### The pressure that gives TiWO5 (Pm) a chosen minimum direct gap

The task is to find a pressure for TiWO5 (Pm). At that pressure, the minimum direct gap should be 1.90 eV, within 0.01 eV. Calculations with r2SCAN in GPAW answer this. The settings at which a calculation may be performed are restricted to 0, 2.5, 5 and 7.5 GPa.

At 2.5 GPa, the first run yields 1.84 eV. This is too low. One run does not show which way to go. So the second run is at 7.5 GPa. It gives 1.80 eV. That step was in the wrong direction. So 0 GPa, on the other side, is next. It gives 1.89 eV. The target is 1.90 eV, and this is within the tolerance. We stop here.